Among 11 films that contain titanium, we want one with a work function of 4.213 eV, give or take 0.070 eV. The calculations use PBEsol in SIESTA 5.4.2 and treat one candidate per run. For each candidate, the mean nearest-neighbour distance is already available from earlier calculations. The values are as follows.

| candidate | crystal structure | film | mean nearest-neighbour distance (Å) |
|---|---|---|---|
| Hf3Ti2Nb4(100) | – | 7 Å, Nb at the surface | 2.761 |
| ZrTiN2(110) | P4/mmm | 11.1 Å | 2.152 |
| TiCu(11-20) | – | 8 Å, Ti at the surface | 2.431 |
| Hf3Ti2Ta4(100) | – | 7 Å, Ta at the surface | 2.816 |
| ZrTiSi2(100) | Pmn2_1 | 3.7 Å | 2.522 |
| TiVCN(110) | P4/mmm | 10.4 Å | 2.024 |
| TiN(110) | rock salt | 7.5 Å | 2.020 |
| TiVSi4(010) | Amm2 | 3.5 Å | 2.481 |
| TiCuSb(11-20) | P6_3/mmc | 9.0 Å | 2.655 |
| TiNiSi2(001) | Pmmn | 4.8 Å | 2.362 |
| TiSi2(001) | Cmcm | 7.2 Å | 2.466 |

To choose the next candidate, the workflow relies on earlier results for films that contain titanium: in these, a larger mean nearest-neighbour distance mostly comes with a larger work function.

The search begins with TiNiSi2(001), whose work function is 3.805 eV. The result is below the target. We move to a crystal with a larger mean nearest-neighbour distance, ZrTiSi2(100) at 2.522 Å, and obtain 3.845 eV. Since the value is too low, we pick TiCuSb(11-20), whose mean nearest-neighbour distance is larger at 2.655 Å. The calculation gives 4.099 eV. Drawing a straight line through the last two results, we expect the target near a mean nearest-neighbour distance of 2.715 Å. The closest remaining candidate is Hf3Ti2Nb4(100) at 2.761 Å, which gives 4.201 eV. Since this matches 4.213 eV within the tolerance, the search ends with this crystal.